# Which of the crystals that contain aluminium has the wanted band gap

Task: among 11 crystals that contain aluminium, find one with a band gap of 1.0 eV, within 0.1 eV. Each candidate is calculated in turn with RPBE in VASP. All structures had been relaxed with PBE first. That is a different method from the one used here. The candidates and their known mean atomic mass are listed here.

| candidate | structure | mean atomic mass (u) |
|---|---|---|
| HfAl4C4 | P-3m1 | 37.2 |
| NbAlO4 | C2/m | 30.6 |
| AlP | wurtzite | 29.0 |
| Al3AsP2 | Imm2 | 36.3 |
| AlIn3P2N2 | Imm2 | 57.7 |
| YAlO3 | R-3c | 32.8 |
| Al4C3 | R-3m | 20.6 |
| Sc2Al4GaInO12 | P-1 | 28.7 |
| YAlIn2N4 | Cm | 50.2 |
| AlIn2AsP2 | Imm2 | 65.6 |
| TiTa8AlC6 | P-6m2 | 99.7 |

Earlier results for crystals that contain aluminium show that a higher mean atomic mass mostly goes with a smaller band gap. We use this to choose.

1. Start with NbAlO4. The result is 3.7 eV.
2. The result is above the target. We pick a crystal with a higher mean atomic mass. This is AlIn2AsP2, at 65.6 u. It gives 1.0 eV.

The result meets 1.0 eV. This is the crystal we sought, found after two runs.